My question here is simple: what biaxial strain in the (001) plane brings the volume per atom of Fe2NiPt (Pmmm) to 12.07 Å³, give or take 0.02 Å³? To find out, I ran EAM calculations in LAMMPS 22 Jul 2025. The settings available to me were limited to 0, +1, +2 and +3 %.

I started at 0 % and got 11.83 Å³.

So far the value was too low. It is well established that stretching a crystal usually gives it more volume, so the next setting to try was +1 %, and it gave 11.95 Å³.

The linear estimate from the last two runs is about +2.0 %. The nearest setting I can use is +2 %, which gives 12.08 Å³.

That is close enough to the target of 12.07 Å³, so the search ends after three runs.